Among 10 crystals of space group C2 that contain phosphorus, we look for a bulk modulus of 45.6 GPa. Anything within 6.0 GPa will do. The bulk modulus comes from PET-OMAD-S calculations in UPET 0.3.1, done for one candidate after another. Earlier calculations give the formation energy of each candidate. They are listed below.

```
candidate	formation energy (eV/atom)
Al2Ga4AsP2N3	-0.48
CdHgAs2P2	0.01
Al2Ga4As3P3	-0.40
Nb3AsP2	-0.98
Zn4SiSn3P8	-0.21
Zn2Sn2Sb3P	-0.05
Ta3Nb3PN5	-1.10
Ta3NbP4	-1.05
Ga6SbAs2P3	-0.30
Ta4AsP3	-0.91
```

Among crystals of space group C2 that contain phosphorus, a higher formation energy mostly goes with a lower bulk modulus. This guides our choice.

We start with Zn4SiSn3P8. The result is 73.8 GPa.

Since the value exceeds the target, the next candidate should have a higher formation energy. This is Zn2Sn2Sb3P, at -0.05 eV/atom, which yields 50.0 GPa.

That is our crystal. In total we made two runs.